# Selecting from crystals of space group P3m1 that contain selenium by density

Among 12 crystals of space group P3m1 that contain selenium, we look for one with a density of 5.92 g/cm³, within 0.10 g/cm³. The density is calculated with rVV10 using the unnamed plane-wave code, for one candidate after another. We start from the mean atomic mass, which is known for all candidates. It is listed here:

| candidate | mean atomic mass (u) |
|---|---|
| Ta3WTe4Se4 | 129 |
| HgPbSe2 | 141 |
| TiSnSeS3 | 57 |
| Ga3GeSbSe7 | 80 |
| TiSn3Se3S5 | 67 |
| WMo3Te7Se | 120 |
| Mo4Te7Se | 113 |
| Zr2Te3Se | 107 |
| In8TeSe6S | 97 |
| V2TeSe2S | 70 |
| NbWTeSe3 | 107 |
| Ti3WTe2Se5S | 84 |

Among crystals of space group P3m1 that contain selenium, earlier results show a general pattern: where the mean atomic mass is higher, the density is mostly higher as well. This helps guide the search. Our first choice is Mo4Te7Se, and its density turns out to be 7.25 g/cm³. This is above the target. A lower mean atomic mass should help. Ti3WTe2Se5S has a mean atomic mass of 84 u, and its result is 6.01 g/cm³. That is close enough to 5.92 g/cm³, and the search ends with this crystal.